### Finding the thickness of a film with (110) faces that gives Sr2ZnAsP (Cmc2_1) the wanted mean nearest-neighbour distance

For Sr2ZnAsP (Cmc2_1), which thickness of a film with (110) faces gives a mean nearest-neighbour distance of 2.65 Å within 0.01 Å? Calculations with r2SCAN+D3(BJ)-ATM in the unnamed code answer this. The calculations cover 4.1, 8.2, 12.2 and 16.3 Å. No other settings are available.

The first run is at 8.2 Å. It gives 2.58 Å. The value is below target. To find the direction, we run at 16.3 Å. Result: 2.65 Å. That meets the target of 2.65 Å within the tolerance. No further runs are needed.